This example searches among 14 crystals of space group Pm-3m that contain carbon. The goal is a shear modulus of 224.78 GPa, within 8.00 GPa. Each run calculates one candidate with r2SCAN in the unnamed code. Start with what is known. Earlier calculations give the following mean nearest-neighbour distances for the candidates.

| candidate | mean nearest-neighbour distance (Å) |
|---|---|
| TaV3C4 | 2.1241 |
| Zr3HfC4 | 2.3468 |
| Ti4Fe8Sn3C | 2.4658 |
| Ti3CdC | 2.2861 |
| Zr4CN3 | 2.3085 |
| Ti4C3N | 2.1505 |
| Ti4Fe8SnC3 | 2.3530 |
| TaW3C4 | 2.1936 |
| Hf4CN3 | 2.2768 |
| Ti3AlC | 2.2561 |
| Ti3NbC4 | 2.1857 |
| GaCd3C | 2.4974 |
| Ti3SnC | 2.2901 |
| HfTa3C4 | 2.2500 |

Earlier results for crystals of space group Pm-3m that contain carbon show that those with a larger mean nearest-neighbour distance mostly have a lower shear modulus. We use this to choose the next candidate.

First we calculate GaCd3C. This gives 13.43 GPa.

The value is below the target. The next candidate should have a smaller mean nearest-neighbour distance. We take TaW3C4, whose mean nearest-neighbour distance is 2.1936 Å. The result is 173.78 GPa.

The result lies below the target. So we turn to Ti4C3N, which has a smaller mean nearest-neighbour distance of 2.1505 Å. Its value is 209.22 GPa.

A linear estimate from the last two results gives a mean nearest-neighbour distance of about 2.1316 Å. Among the crystals left, TaV3C4 is nearest, at 2.1241 Å. There we get 229.79 GPa.

This crystal meets the target of 224.78 GPa. We stop after four runs.